Screening crystals that contain germanium for a target formation energy

Which of 12 crystals that contain germanium has a formation energy within 0.040 eV/atom of 0.712 eV/atom? Candidates are calculated one by one with PET-OMAD-S in UPET.

Earlier calculations provide the mean nearest-neighbour distance of all candidates. They are collected in the table below.

| candidate | structure | mean nearest-neighbour distance (Å) |
|---|---|---|
| Si3Ge | Pmc2_1 | 2.358 |
| LaScGe | I4/mmm | 2.977 |
| GeTe | rock salt | 2.949 |
| Si2Ge3Sn | I-4m2 | 2.450 |
| Si5Ge6Sn | C2 | 2.413 |
| GeSn2C2 | Imm2 | 2.039 |
| Ge7C | P3m1 | 2.272 |
| TaGeP2Cl | Ima2 | 2.376 |
| PdPt3Ge4 | Pm | 2.484 |
| Si4GeSn2C5 | Pm | 1.991 |
| Si4Ge5Sn | Imm2 | 2.416 |
| ZrPt3Si3Ge | Pm | 2.479 |

The candidates are crystals that contain germanium. For such crystals that contain germanium, earlier results link a larger mean nearest-neighbour distance with a lower formation energy in most cases. The choice relies on this link. LaScGe is calculated first and gives −0.714 eV/atom. The value falls short of the target, so the search moves to a smaller mean nearest-neighbour distance. GeSn2C2, at 2.039 Å, gives 0.712 eV/atom. This is within the tolerance. The search ends after two runs with this crystal.